At which share of Si replaced by Sn does the density of SiGe (zinc blende) come to 5.48 g/cm³, within 0.08 g/cm³? Calculations with PET-MAD-S 1.6 in UPET give the answer. Keep in mind that runs exist for 0, 25, 50, 75 and 100 % only.

The search begins with a run at 25 %. The result is 4.44 g/cm³.
The result is below the target. A single run does not tell us the direction, so a second one follows at 0 %, giving 3.91 g/cm³.
From a linear estimate based on the last two runs, the target should lie at about 74 %. Running at 75 %, the closest available setting, gives 5.22 g/cm³.
A linear estimate from the last two runs puts the target near 90 %. We use the closest available setting, 100 %, and get 5.46 g/cm³.
This meets the target within the tolerance. In total the search took four runs.